## Screening crystals of space group P6_222 for a target formation energy

To identify which of 11 crystals of space group P6_222 has a formation energy of -1.318 eV/atom, within 0.100 eV/atom, candidates are calculated singly with SevenNet-0 in SevenNet.

The mean atomic mass of each candidate is already known and is listed below.

| candidate | mean atomic mass (u) |
|---|---|
| MoSi2 | 50.71 |
| TaGe2 | 108.74 |
| WSi2 | 80.00 |
| SnO2 | 50.24 |
| WSn2 | 140.42 |
| TaSi2 | 79.04 |
| TiO2 | 26.62 |
| CrSi2 | 36.06 |
| SiO2 | 20.03 |
| Al2W | 79.27 |
| WAs2 | 111.23 |

Earlier results for crystals of space group P6_222 show that a higher mean atomic mass mostly comes with a higher formation energy. This trend guides the choice of candidates. For WSi2, the first candidate, the formation energy comes out as -0.377 eV/atom. Since the value exceeds the target, a crystal with a lower mean atomic mass is chosen next. This is SnO2, at 50.24 u, which gives -1.280 eV/atom. At -1.280 eV/atom, the result for SnO2 meets the target. In total, two runs were made.